This section searches 11 crystals of space group I-4 that contain tellurium for one with an effective hole mass of 0.227 mₑ, within 0.008 mₑ, calculating one candidate at a time with LDA in GPAW 26.7.0.

Earlier calculations give the following values of band gap for the candidates.

```
candidate   band gap (eV)
LiGa2CuTe4           0.92
Al2CdTe4             1.61
Li2GaInTe4           1.65
Ga2HgTe4             0.72
Al2HgTe4             1.10
ZnGa2Te4             0.84
Li2AlGaTe4           1.63
AlGaAg2Te4           0.66
Ga2CdTe4             1.02
In2CdTe4             0.75
ZnAl2Te4             1.46
```

For crystals of space group I-4 that contain tellurium, earlier results point to a trend: a larger band gap mostly comes with a larger effective hole mass. The choice of candidates follows it. For In2CdTe4, the first candidate, the result is 0.150 mₑ. With the value below the target, Ga2CdTe4 is tried next for its larger band gap of 1.02 eV. The result is 0.186 mₑ. Too low. Moving to a larger band gap, the next choice is Al2HgTe4 (1.10 eV), which yields 0.230 mₑ. The target of 0.227 mₑ is met within the tolerance by this crystal, and no further candidates are needed.